We search for the share of Mo replaced by Re at which the density of states near the Fermi level of Mo (bcc) reaches 0.698 states/eV per atom within 0.004 states/eV per atom, using PBE calculations in Quantum ESPRESSO. The available settings are limited to 0, 3.12, 6.25 and 12.5 %.

The search begins at 0 %, which gives 0.661 states/eV per atom.

Since the first run starts from the edge of the range and gives too low a value, the search can only move one way. The run with 3.12 % follows and gives 0.683 states/eV per atom.

From a straight line through the two most recent runs, the target lies at roughly 5.2 %. At 6.25 %, the closest available setting, we find 0.697 states/eV per atom.

This satisfies the tolerance, and the search concludes.